Adjusting biaxial strain in its plane to obtain a given band gap for P (single layer)

Aim: the biaxial strain in its plane that brings the band gap of P (single layer) to 1.079 eV, within 0.020 eV. Method: PBE in VASP. My calculations are restricted to the settings -1.6, -0.8, 0, +0.8 and +1.6 %, so I cannot evaluate any value in between.

The first run, at 0 %, gives 0.919 eV. With the value below the target and only one run done, I probe at +0.8 %. The result is 0.996 eV. Drawing a straight line through the last two runs puts the target at roughly +1.66 %. I take +1.6 %, the nearest available, and get 1.070 eV. This is close enough to 1.079 eV, so no further run is needed.